Searching among point defects in crystals that contain tungsten for a target change in volume per atom

The target is a change in volume per atom of -1.7 %, within 0.2 %, among 8 point defects in crystals that contain tungsten. Calculations with PET-OMat-S+D3(BJ) in UPET were done for one candidate at a time.

For each of the candidates, the distance to the site's neighbours is known from previous calculations. These values are given below.

| candidate | crystal structure | defect | mean distance to neighbours (Å) |
|---|---|---|---|
| W3MoSe5S3 | P3m1 | Cl-doped, cell of 36 atoms | 2.46 |
| WMo2Se3S3 | Cm | Br-doped, cell of 27 atoms | 2.59 |
| W3MoSe2S6 | Pm | Br-doped, cell of 24 atoms | 2.61 |
| WMoSe3S | P3m1 | V-doped, cell of 24 atoms | 2.42 |
| WMo3TeSe7 | Cm | As-doped, cell of 24 atoms | 2.57 |
| W4Se3S5 | Cm | 12.5% Sb | 2.67 |
| WS2 | P6_3/mmc | Mn-doped, cell of 24 atoms | 2.31 |
| W2Se3S | P3m1 | Te-doped, cell of 24 atoms | 2.71 |

Earlier results for point defects in crystals that contain tungsten show that those with a larger distance to the site's neighbours mostly have a larger change in volume per atom, and this was used to guide the choice of candidates.

For the first candidate, V-doped WMoSe3S, the change in volume per atom is -0.8 %.

Since the result is too high, I moved to Mn-doped WS2, whose distance to the site's neighbours is smaller at 2.31 Å, and this gives -1.6 %.

This is within the tolerance, so this crystal is the one that was being looked for.